Using VASP with BLYP, we search for the volume per atom that brings the pressure of Ta (diamond) to 5.9 GPa within 0.8 GPa. The accessible settings are restricted to 26.285, 27.479, 29.869, 31.064, 32.258 and 33.453 Å³.

We start at 26.285 Å³ and obtain 10.5 GPa. The value obtained so far is too high. It is known that a smaller volume means a higher pressure, so the search moves to 31.064 Å³ and obtains -2.1 GPa. From a straight line through the last two runs, the target lies near 28.0 Å³. Running at the nearest setting, 27.479 Å³, yields 6.4 GPa. The search ends at 27.479 Å³, where the result of 6.4 GPa matches 5.9 GPa within tolerance, after three runs.